Tuning the volume per atom of ZrSn3S8 (R-3m) by strain along [0001] under uniaxial stress

The volume per atom of ZrSn3S8 (R-3m) is to reach 24.228 Å³, within 0.020 Å³, by choice of the strain along [0001] under uniaxial stress. Runs use PET-OMat-S in UPET. The available settings are limited to -0.8, 0, +0.8 and +1.6 %.

Starting at 0 % gives 24.347 Å³. So far the result is too high, and because stretching a crystal usually gives it more volume, the search moves to -0.8 %: 24.217 Å³. Result at -0.8 %: 24.217 Å³. This meets the target of 24.228 Å³. Between the runs, 24.228 Å³ is reached at about -0.732 % by interpolation.